## Targeting a specified mean nearest-neighbour distance in AlInS3 (R3c) through control of biaxial strain in the (0001) plane

The question addressed is which biaxial strain in the (0001) plane brings the mean nearest-neighbour distance of AlInS3 (R3c) to 2.409 Å, within 0.002 Å. Answers are obtained from PBEsol calculations carried out in VASP. Calculations are available only at the following settings: -1, 0, +1 and +2 %.

The initial setting is +1 %. This gives 2.433 Å. So far the value is too high. It is known that stretching a crystal usually moves its atoms apart. The search therefore moves to −1 %, and the result is 2.408 Å. With this result inside the tolerance, the search is complete after two runs.